## Exercise: setting the volume per atom of ZrTiPb2O6 (P4/mmm) by changing the pressure

In this exercise, we look for the pressure at which ZrTiPb2O6 (P4/mmm) has a volume per atom of 13.04 Å³, to within 0.02 Å³. The calculations use PET-OMAD-S in UPET 0.3.1. The settings you can choose from are 0, 1.5, 3 and 4.5 GPa, and nothing in between can be run.

At 0 GPa, the first calculation gives 13.17 Å³. So far the value is too high. Since pressure lowers the volume per atom, the next run uses 3 GPa, which gives 12.94 Å³.

Drawing a straight line through the last two results, we expect the target at about 1.7 GPa. We run at the closest available setting, 1.5 GPa, and get 13.05 Å³. This is within the tolerance, so the search ends here.